For TaAsO4 (Cmmm), the pressure was varied to bring the lattice parameter a to 6.671 Å, within 0.003 Å. Each run was a PET-OMAD-S+D3(BJ) calculation in UPET. Runs were possible only at the settings 0, 1.5, 3 and 4.5 GPa, so the calculations were limited to these values.

The first run, at 0 GPa, gave 6.706 Å. At this point the value was too high. From physics, pressure usually shortens the lattice parameters. Following this, 1.5 GPa was run next and gave 6.689 Å. From a straight line through the two most recent runs, the target lay at about 3.1 GPa. The next run was made at 3 GPa, the nearest available setting, and gave 6.672 Å. Since this lay within the tolerance, no further runs were needed, and three runs had been made in total.